Locating the biaxial strain in the (0001) plane at which Ge (P6_3/mmc) reaches a target mean nearest-neighbour distance

We search for the biaxial strain in the (0001) plane at which the mean nearest-neighbour distance of Ge (P6_3/mmc) reaches 2.4310 Å within 0.0009 Å, using LDA calculations in CP2K 2026.2. The available settings are limited to 0, +1, +2 and +3 %.

The first run, at +1 %, gives 2.4248 Å. We know that stretching a crystal usually moves its atoms apart. As the present value is too low, the search continues with +2 % and obtains 2.4315 Å. This lies within the tolerance of the target, and the search ends here.